**Selecting one of the crystals of space group P4/mmm by its maximum zone-centre phonon frequency without LO shift**

The search covers 10 crystals of space group P4/mmm. The goal is a maximum zone-centre phonon frequency without LO shift within 20.0 cm⁻¹ of 726.1 cm⁻¹, computed with PET-OMat-S in UPET for one candidate after another.

From earlier calculations, the candidates have the following mean nearest-neighbour distances:

\begin{tabular}{lr}
\hline
candidate & mean nearest-neighbour distance (Å) \\
\hline
MgIn & 3.1606 \\
FeNiIr2 & 2.6121 \\
Ta2NbRu3 & 2.7071 \\
K2NbVO6 & 2.1111 \\
Mn2Cr2C & 2.0289 \\
Ti3Nb2MoN6 & 2.1228 \\
NiAgIr2 & 2.6920 \\
Ba2ZrVO6 & 2.1927 \\
V2FePd & 2.5299 \\
Cd3SnTe2S2 & 2.8787 \\
\hline
\end{tabular}

Earlier calculations on crystals of space group P4/mmm show mean nearest-neighbour distances and maximum zone-centre phonon frequencies without LO shift mostly moving in opposite directions: a larger mean nearest-neighbour distance tends to come with a lower maximum zone-centre phonon frequency without LO shift. The search relies on this.

The first candidate is Cd3SnTe2S2, with a maximum zone-centre phonon frequency without LO shift of 178.6 cm⁻¹.

The value is too low. Moving to a smaller mean nearest-neighbour distance, we take K2NbVO6, whose mean nearest-neighbour distance is 2.1111 Å, and obtain 731.3 cm⁻¹.

This crystal is the one that was looked for, so the search ends after two runs.